A crystal of required work function, sought among films with (010) faces that contain molybdenum

Among 10 films with (010) faces that contain molybdenum, one is sought whose work function lies within 0.020 eV of 4.788 eV. The work function is obtained candidate by candidate from PBEsol calculations in VASP.

The following table gives, for each candidate, the mean nearest-neighbour distance as found in earlier calculations.

| candidate | crystal structure | film | mean nearest-neighbour distance (Å) |
|---|---|---|---|
| TiNbMo2(010) | Imm2 | 6.6 Å | 2.64 |
| NbMo2(010) | Fmmm | 11.3 Å | 2.69 |
| TaW2Mo(010) | Cmm2 | 6.8 Å | 2.70 |
| W3Mo(010) | P2_1/m | 6.7 Å | 2.67 |
| Pt2Mo(010) | Immm | 7.9 Å | 2.69 |
| FeMo(010) | Cmme | 8.3 Å | 2.50 |
| WMo(010) | Imma | 8.9 Å | 2.66 |
| TiTaMo2(010) | Imm2 | 4.4 Å | 2.57 |
| Al4RuMo(010) | Cmmm | 8.5 Å | 2.55 |
| W3MoSi8(010) | Cmmm | 3.9 Å | 2.50 |

In earlier results for films with (010) faces that contain molybdenum, those with a larger mean nearest-neighbour distance have mostly shown a larger work function. The search makes use of this.

Pt2Mo(010) is taken first. Its work function is 4.994 eV. The value lies above the target, so TiNbMo2(010), whose mean nearest-neighbour distance of 2.64 Å is smaller, is calculated next, giving 4.606 eV. Linear estimation from the last two results points to a mean nearest-neighbour distance near 2.66 Å. WMo(010), whose mean nearest-neighbour distance is 2.66 Å, is the closest left, and it gives 4.777 eV. With the target of 4.788 eV met within the tolerance, the search ends here, after three runs, with this crystal.